### Finding a crystal with a target density among crystals with the Heusler structure that contain lead

Which of 10 crystals with the Heusler structure that contain lead has a density of 5.140 g/cm³, within 0.300 g/cm³? The density is computed one candidate at a time with PBE in GPAW.

Each candidate's mean atomic mass is known in advance:

| candidate | mean atomic mass (u) |
|---|---|
| Li2LaPb | 90 |
| Li2InPb | 84 |
| Ni2RuPb | 106 |
| Li2CdPb | 83 |
| Li2MgPb | 61 |
| AgAuPb2 | 180 |
| NaLi2Pb | 61 |
| VCo2Pb | 94 |
| Li2SnPb | 85 |
| Li2TlPb | 106 |

Earlier results for crystals with the Heusler structure that contain lead show that a higher mean atomic mass mostly goes with a higher density, which guides the choice here.

First up: Li2SnPb, giving 6.522 g/cm³. Since the value is too high, the next candidate is Li2MgPb, whose mean atomic mass is lower (61 u). Result: 5.129 g/cm³. So this one matches 5.140 g/cm³, and the search ends here.